Screening crystals that contain cadmium by maximum zone-centre phonon frequency without LO shift

The task was to find, among 10 crystals that contain cadmium, one whose maximum zone-centre phonon frequency without LO shift was 880 cm⁻¹ within 30 cm⁻¹. Candidates were calculated one at a time with MACE-MPA-0 in MACE 0.3.16. The volume per atom of each candidate was known from earlier calculations:

| candidate | structure | volume per atom (Å³) |
|---|---|---|
| Zn2CdTe2Se | Cm | 29.7 |
| AlCd2Ni | Pm | 18.1 |
| CdCu2SnO4 | C2/m | 14.7 |
| HfTiCd2O6 | R3 | 13.2 |
| MgCdSn2Se4 | Cmmm | 25.2 |
| CdSn3O4 | P4/mmm | 16.7 |
| Ti2CdHg | Heusler | 19.0 |
| Mn2ZnCdS4 | Pm | 22.6 |
| CaCdAsI | Pmm2 | 38.4 |
| CdSnH2O4 | Pm | 10.6 |

For crystals that contain cadmium, a larger volume per atom had mostly come with a lower maximum zone-centre phonon frequency without LO shift in earlier results, so the search followed that trend.

First, CdCu2SnO4 was calculated and gave 586 cm⁻¹. Too low: the next choice was CdSnH2O4, whose volume per atom was smaller at 10.6 Å³. The result was 2466 cm⁻¹. Following a straight line through the last two points to a volume per atom of about 14.1 Å³, we chose HfTiCd2O6 (13.2 Å³). The result was 680 cm⁻¹. The search ended without a match. Going by the results so far and the rule that guided the search, the wanted crystal should have had a volume per atom between 10.6 Å³ and 13.2 Å³, but none of the untried candidates fell in that range. The closest result was that of HfTiCd2O6, at 680 cm⁻¹.